For GaIn3P4 (Amm2), we look for the biaxial strain in the (001) plane that brings the minimum direct gap to 1.14 eV, within 0.01 eV. Each setting is calculated with HSE06@PBE, using GPAW 26.7.0. All structures used here come from an earlier relaxation with r2SCAN. Only the following settings can be run: 0, +0.75, +1.5 and +2.25 %.

The first run, at 0 %, gives 1.27 eV. Next run: +1.5 %, which gives 1.14 eV. It was chosen because the first run used a setting at one end of the range and gave too high a value, so all remaining candidates lie on one side. This is within the tolerance, so the search stops here.